LaSi2 (I4_1/amd): the shear strain between [110] and [001] that gives a chosen mean nearest-neighbour distance

Calculations with PBE in VASP are used to find the shear strain between [110] and [001] that brings the mean nearest-neighbour distance of LaSi2 (I4_1/amd) to 2.615 Å, within 0.001 Å. Calculations can be done at 0, +2.25, +4.5 and +6.75 % and at no other setting.

A first calculation at 0 % yields 2.620 Å.

A value that is too high at the outermost setting leaves a single direction open. The search therefore continues with +2.25 % and obtains 2.615 Å.

The result lies close enough to 2.615 Å, so the search stops after two runs.